# Finding the right biaxial strain in the (0001) plane for a chosen strain normal to the plane in SiC (P6_3mc)

At which biaxial strain in the (0001) plane does the strain normal to the plane of SiC (P6_3mc) reach 0.4 %, within 0.1 %? Calculations with PBEsol+D3 in GPAW can answer this. Runs were possible at a fixed set of settings only. These were -3, -1.5, +1.5 and +3 %.

The search begins at -3 %, with a result of 0.7 %. It is known that a crystal that is stretched in a plane usually gets thinner across it. With the value too high, the search turns to -1.5 %. The result there is 0.3 %. The value is within the tolerance. No further runs are needed.